Target: a lattice parameter c of 10.520 Å (tolerance 0.020 Å) for Co4Ni5Cu3 (Pmm2), adjusted through the pressure. Method: EAM, LAMMPS 22 Jul 2025. Within this data set, the setting takes the values 0, 5, 10, 15 and 20 GPa only.

A first run was made at 0 GPa. It gives 10.654 Å. The result is too high. The side of the next step is fixed by the fact that pressure usually shortens the lattice parameters, and the run at 5 GPa gave 10.555 Å. The value approached the target but did not reach it. The next run, at 10 GPa, yields 10.469 Å. The target of 10.520 Å lies between the results for the neighbouring settings 5 GPa and 10 GPa, but neither is within the tolerance. The closest is 5 GPa, with 10.555 Å. Linear interpolation between the two results reaches the target at about 7.0 GPa.

The complete set of runs, in the order performed, is given in the following table.

| pressure (GPa) | c (Å) |
|---|---|
| 0 | 10.654 |
| 5 | 10.555 |
| 10 | 10.469 |